Target volume per atom for Hf3CoNiSi3 (Amm2): a search over biaxial strain in the (001) plane

Using PBE in VASP, I look for the biaxial strain in the (001) plane at which Hf3CoNiSi3 (Amm2) reaches a volume per atom of 15.360 Å³, within 0.020 Å³. The settings I can compute are limited to -1.6, -0.8, 0, +0.8 and +1.6 %.

At 0 %, the result is 15.256 Å³. So far the result is too low. Because stretching a crystal usually gives it more volume, the next run used +0.8 %. It gives 15.370 Å³. This result lies within the tolerance of the target, and I stop after two runs.